**Screening boron vacancies for a given defect formation energy**

Problem: which of 10 boron vacancies has a defect formation energy of 2.17 eV within 0.10 eV? The defect formation energy is calculated one candidate at a time with PBEsol in the unnamed plane-wave code.

The table lists the outward shift of the neighbours of each candidate as obtained in earlier calculations.

<table>
<tr><th>candidate</th><th>crystal structure</th><th>defect</th><th>mean outward shift of neighbours (Å)</th></tr>
<tr><td>ThTiB4</td><td>Cmmm</td><td>B vacancy (site 1 of 3), cell of 23 atoms</td><td>0.206</td></tr>
<tr><td>FeCoB</td><td>Fmmm</td><td>B vacancy, cell of 35 atoms</td><td>−0.014</td></tr>
<tr><td>Ta3V3B4</td><td>P2/m</td><td>B vacancy (site 1 of 2), cell of 29 atoms</td><td>0.118</td></tr>
<tr><td>FeCoB2</td><td>Pmn2_1</td><td>B vacancy (site 1 of 2), cell of 31 atoms</td><td>−0.021</td></tr>
<tr><td>AlB5Sb6</td><td>P3m1</td><td>B vacancy (site 5 of 5), cell of 47 atoms</td><td>−0.078</td></tr>
<tr><td>BaInBO3F2</td><td>P-62c</td><td>B vacancy, cell of 47 atoms</td><td>0.072</td></tr>
<tr><td>AlB2AsP2</td><td>Cm</td><td>B vacancy (next to 4 P), +3% biaxial strain in the (10-10) plane, cell of 23 atoms</td><td>0.002</td></tr>
<tr><td>TiB</td><td>Pnma</td><td>B vacancy, cell of 31 atoms</td><td>0.174</td></tr>
<tr><td>CaB3C3</td><td>R3m</td><td>B vacancy, cell of 27 atoms</td><td>0.038</td></tr>
<tr><td>WMoB</td><td>P3m1</td><td>B vacancy, cell of 26 atoms</td><td>−0.033</td></tr>
</table>

For boron vacancies, earlier results indicate that the defect formation energy is mostly higher where the outward shift of the neighbours is larger. The search uses this as a guide. Calculation begins with the B vacancy in TiB, which gives 3.52 eV. The value is above the target, which calls for a smaller outward shift of the neighbours. The B vacancy in Ta3V3B4, at 0.118 Å, gives 3.09 eV. From a straight line through the two latest results, the outward shift of the neighbours sought is about −0.002 Å, so the B vacancy in AlB2AsP2, whose outward shift of the neighbours of 0.002 Å is nearest among those remaining, is calculated next. It gives 2.07 eV. This is the crystal sought. The search is complete after three runs.